### The effective hole mass of crystals of four elements and selection of a candidate with the target value

Among 11 crystals of four elements, the one with an effective hole mass of 1.672 mₑ, within 0.060 mₑ, was sought. The effective hole mass was calculated for one candidate at a time at the r2SCAN level with VASP.

Earlier calculations provide the band gap for every candidate. These values are given below.

| candidate | structure | band gap (eV) |
|---|---|---|
| YGa2InN4 | I-4 | 1.69 |
| ZrSi2GeO8 | Pm | 2.05 |
| Al5AsP3N | R3m | 0.40 |
| AlCuSeS | Cc | 1.90 |
| HfSiSn2O8 | Pmmm | 2.38 |
| Al3InAs2P2 | P1 | 1.81 |
| Y7ScIn4N12 | I4/mmm | 0.54 |
| CsSnBrCl2 | P4/mmm | 0.70 |
| AlCd2AgTe4 | I-42m | 1.38 |
| AlGa2SbAs2 | Pm | 0.60 |
| Zn3Cd2SeS4 | Cm | 1.86 |

Among crystals of four elements, a larger band gap has been found in earlier results to go mostly with a larger effective hole mass, and the selection was guided accordingly.

The first candidate was CsSnBrCl2, for which an effective hole mass of 0.084 mₑ was obtained. Since the value fell short of the target, HfSiSn2O8, with a larger band gap of 2.38 eV, was calculated next, yielding 2.049 mₑ. According to a linear estimate, the target corresponded to a band gap of about 2.06 eV. The next candidate was ZrSi2GeO8 (2.05 eV), which gave 1.679 mₑ. Agreement within the tolerance was thereby obtained, and the search among the crystals was ended after three runs.